We sought, among 11 films with (001) faces, a crystal with an electron affinity of 4.20 eV to within 0.10 eV. Candidates were calculated one after another with r2SCAN using GPAW 26.7.0.

As a starting point, the table below lists the band gap of each candidate as obtained in earlier calculations.

```json
[
  {"candidate": "NaAgCl2(001)", "crystal structure": "–", "film": "11 Å, Na at the surface", "band gap (eV)": 2.35},
  {"candidate": "SrH2(001)", "crystal structure": "Pnma", "film": "7.2 Å", "band gap (eV)": 3.60},
  {"candidate": "MgF2(001)", "crystal structure": "Pa-3", "film": "4.9 Å", "band gap (eV)": 6.79},
  {"candidate": "MgInBr3(001)", "crystal structure": "Pnma", "film": "7.6 Å", "band gap (eV)": 3.50},
  {"candidate": "Ag2CO3(001)", "crystal structure": "P2_1/m", "film": "14.8 Å", "band gap (eV)": 1.10},
  {"candidate": "NaCl(001)", "crystal structure": "rock salt", "film": "8.4 Å", "band gap (eV)": 5.90},
  {"candidate": "MgO(001)", "crystal structure": "–", "film": "8 Å, Mg at the surface", "band gap (eV)": 4.27},
  {"candidate": "SrWO4(001)", "crystal structure": "I4_1/a", "film": "11.8 Å", "band gap (eV)": 4.76},
  {"candidate": "TaNO(001)", "crystal structure": "C2/m", "film": "19.2 Å", "band gap (eV)": 2.09},
  {"candidate": "RbCl(001)", "crystal structure": "rock salt", "film": "16.7 Å", "band gap (eV)": 5.48},
  {"candidate": "BaBr2(001)", "crystal structure": "Pnma", "film": "19.7 Å", "band gap (eV)": 4.90}
]
```

Among films with (001) faces, a larger band gap has mostly been found together with a smaller electron affinity in earlier results, and the selection of candidates was guided accordingly. We began with SrWO4(001), for which the electron affinity is 2.75 eV. To raise the result, we selected a crystal with a smaller band gap: MgInBr3(001), at 3.50 eV. Its calculation yields 2.85 eV. With the value below the target, the search moved to TaNO(001), a crystal with a smaller band gap (2.09 eV), which gives 4.20 eV. As this value matches the target within the tolerance, the search ends with this crystal, after three runs in total.